We want the biaxial strain in the (0001) plane at which the density of PdPt3Se8 (R-3) comes to 9.192 g/cm³, give or take 0.009 g/cm³, and we are finding it with r2SCAN in VASP 6.6.1. We can carry out the calculations at 0, +0.8, +1.6 and +2.4 %, and at no other settings.

At 0 %, the starting point, the result is 9.254 g/cm³. Our current value is too high, and stretching a crystal usually lowers its density. That tells us which side to search, so the next setting was +1.6 %, giving 9.130 g/cm³. Following a straight line through the last two runs, the target should be near +0.80 %. At +0.8 %, the nearest setting available, we get 9.192 g/cm³. We are now within the tolerance of the target, so no further runs are needed. In total the search took three runs.